Aim: a crystal among 9 crystals of the CsCl type with a Debye temperature of 350.0 K, within 10.0 K. Method: revPBE in SIESTA 5.4.2, one candidate at a time. For each candidate the mean nearest-neighbour distance is available from earlier calculations and is listed here.

```json
[
  {"candidate": "TiRu", "mean nearest-neighbour distance (Å)": 2.685},
  {"candidate": "HfRu", "mean nearest-neighbour distance (Å)": 2.826},
  {"candidate": "LaHg", "mean nearest-neighbour distance (Å)": 3.383},
  {"candidate": "FeMo", "mean nearest-neighbour distance (Å)": 2.628},
  {"candidate": "RuSi", "mean nearest-neighbour distance (Å)": 2.555},
  {"candidate": "YZn", "mean nearest-neighbour distance (Å)": 3.110},
  {"candidate": "LiHg", "mean nearest-neighbour distance (Å)": 2.855},
  {"candidate": "GaRu", "mean nearest-neighbour distance (Å)": 2.645},
  {"candidate": "MoSb", "mean nearest-neighbour distance (Å)": 2.910}
]
```

In earlier results for crystals of the CsCl type, the ones with a larger mean nearest-neighbour distance have mostly shown a lower Debye temperature. This guides which candidate I try next.

I begin with RuSi and obtain a Debye temperature of 490.6 K.

Since the result exceeds the target, I choose LiHg, with a larger mean nearest-neighbour distance of 2.855 Å. It yields 212.4 K.

I estimate with a straight line through the last two results that the target lies at a mean nearest-neighbour distance of about 2.707 Å. The nearest remaining candidate, TiRu (2.685 Å), gives 485.0 K.

A straight line through the last two results puts the target at a mean nearest-neighbour distance of about 2.769 Å. Among the remaining candidates, HfRu comes nearest (2.826 Å). It gives 345.7 K.

This is the crystal sought. The search is complete.